Among 13 point defects in crystals that contain tin, I search for a substitution energy of 0.39 eV within 0.07 eV, using MACE-MPA-0 in MACE for one candidate after another.

For each candidate, the change in volume per atom is available from earlier calculations:

| candidate | crystal structure | defect | change in volume (%) |
|---|---|---|---|
| SnGeSiC | R3m | Bi-doped, cell of 28 atoms | 1.20 |
| SnS2 | I4_1/amd | Be-doped, cell of 24 atoms | 1.52 |
| Ti2SnC | P6_3/mmc | Pb-doped, cell of 32 atoms | 0.52 |
| Sn3N4 | P6_3/m | C-doped, cell of 28 atoms | 0.81 |
| Zr3Sn | Pm-3n | Ge-doped, cell of 32 atoms | -1.04 |
| Si4SnC5 | P3m1 | Ge-doped, cell of 30 atoms | 1.03 |
| ThCoSn | P-62m | Al-doped, cell of 27 atoms | -1.02 |
| Si3GeSn2C4 | P3m1 | P-doped, cell of 40 atoms | 2.90 |
| Rh2Sn | Pnma | Al-doped, cell of 24 atoms | -1.64 |
| Cu2ZnSnSe4 | I-42m | Na-doped, cell of 32 atoms | 0.24 |
| Si2GeSn | R3m | Bi-doped, cell of 28 atoms | 0.54 |
| Nb4Co4Sn3Pb | P-43m | Bi-doped, cell of 24 atoms | 0.49 |
| Si9Sn | R3m | Sb-doped, cell of 40 atoms | -0.19 |

Earlier results for point defects in crystals that contain tin show that those with a larger change in volume per atom mostly have a higher substitution energy. I used this to choose among the candidates. Starting with Bi-doped SnGeSiC, I obtain a substitution energy of 0.87 eV. To bring the value down, I pick Bi-doped Nb4Co4Sn3Pb, with a smaller change in volume per atom (0.49 %), and get 0.93 eV. Contrary to the rule of thumb, Bi-doped Nb4Co4Sn3Pb took the value further from the target. The change in volume per atom clearly does not decide everything, and I go on. Since the value is above the target, I choose Sb-doped Si9Sn, whose change in volume per atom is smaller at -0.19 %. Its result is 0.16 eV. The last two results, joined by a straight line, suggest a change in volume per atom of about 0.01 %. I take Na-doped Cu2ZnSnSe4 (0.24 %) as the nearest candidate left and get 0.38 eV. It matches the target of 0.39 eV, so the search ends with this crystal.